The question was at which biaxial strain in the (0001) plane the in-plane stress of Li3N (P6/mmm) came to -0.7 GPa, within 0.2 GPa. This was answered by PBEsol calculations in VASP. Settings available for the runs: -1, -0.5, +0.5 and +1 %. Nothing in between could be run.

First run at +1 %: 1.5 GPa.

Result too high. Because more stretching needs more tensile stress, the search moved to -0.5 %, which returned -0.8 GPa.

This result was close enough to the target of -0.7 GPa, within the tolerance, and the search was finished.